Selection of a crystal with a target elastic constant C33 from crystals of space group R-3 that contain oxygen

Calculations with PBE in VASP are used to identify which of 13 crystals of space group R-3 that contain oxygen has an elastic constant C33 of 174.3 GPa, within 9.0 GPa. The candidates are treated one at a time.

Earlier calculations provide the formation energy for each candidate, as given in the following table.

| candidate | formation energy (eV/atom) |
|---|---|
| Sc2AlBiO6 | −2.68 |
| SnPbBi2O6 | −1.27 |
| Y2ScAlO6 | −3.39 |
| GaIn3O6 | −1.60 |
| Al3GaO6 | −2.71 |
| HfNiO3 | −2.29 |
| CdSnO3 | −1.43 |
| Li2TaPO6 | −2.32 |
| La2AlBiO6 | −2.70 |
| Ba2LaSbO6 | −2.62 |
| Al2O3 | −2.96 |
| KSbO3 | −1.64 |
| TaCd2BiO6 | −1.71 |

Within crystals of space group R-3 that contain oxygen, earlier results show a lower elastic constant C33 mostly accompanying a higher formation energy, which guides the selection.

For Y2ScAlO6, the first candidate, the calculated elastic constant C33 is 229.7 GPa.

As the value exceeds the target, the next candidate is chosen with a higher formation energy. This is Al2O3 (−2.96 eV/atom), which yields 329.3 GPa.

The result for Al2O3 does not follow the rule of thumb, as it moved away from the target. The formation energy is therefore not all that matters, and the search is continued. Since the value is too high, a candidate with a higher formation energy follows, namely KSbO3 with −1.64 eV/atom. The calculation gives 78.4 GPa.

A straight line through the last two results puts the target at a formation energy of about −2.14 eV/atom. Of the remaining candidates, HfNiO3 comes nearest (−2.29 eV/atom), and it gives 221.5 GPa.

With the value too high, TaCd2BiO6 is chosen next for its higher formation energy of −1.71 eV/atom. Its result is 181.7 GPa.

This crystal is therefore the one sought, and the search ends.